At which strain along [111] under uniaxial stress does the uniaxial stress of InSb (rock salt) come to 0.05 GPa, within 0.01 GPa? This is determined with PBEsol in Quantum ESPRESSO. Calculations are available only at -1, -0.5, +0.5 and +1 %.

A first run at −0.5 % gives −0.02 GPa. The value so far is too low. Since more stretching needs more tensile stress, the next setting is +1 %, which gives 0.06 GPa. This lies within tolerance, so the search stops after two runs. Exactly 0.05 GPa corresponds, by interpolation between runs, to about +0.813 %.